Target density in crystals with the rock-salt structure

We search 11 crystals with the rock-salt structure for a density of 5.74 g/cm³, within 0.20 g/cm³. One candidate is calculated at a time, with PBE+D4 in VASP 6.6.1. Each candidate's mean atomic mass is already known. It is listed below.

| candidate | mean atomic mass (u) |
|---|---|
| CdS | 72.2 |
| LiH | 4.0 |
| CaSe | 59.5 |
| MnS | 43.5 |
| CdSe | 95.7 |
| HfN | 96.2 |
| InAs | 94.9 |
| ZrC | 51.6 |
| HgTe | 164.1 |
| CdO | 64.2 |
| ZrB | 51.0 |

Earlier results for crystals with the rock-salt structure show that those with a higher mean atomic mass mostly have a higher density. This guides the choice.

First candidate: InAs. Result: 6.89 g/cm³.

Too high. We pick a candidate with a lower mean atomic mass, CdS (72.2 u). The result is 5.98 g/cm³.

Linear estimate: a mean atomic mass of about 66.2 u. Nearest remaining candidate: CdO (64.2 u). Result: 8.01 g/cm³.

The result for CdO moved away from the target, against the rule of thumb. So mean atomic mass is not all that counts. The search goes on. Since the value is too high, the search moves to a lower mean atomic mass and takes MnS (43.5 u), which yields 4.75 g/cm³.

The last two results give a linear estimate: a mean atomic mass of about 49.8 u. Of the candidates left, ZrB is closest, at 51.0 u. It gives 5.86 g/cm³.

This crystal is the match. The search took five runs.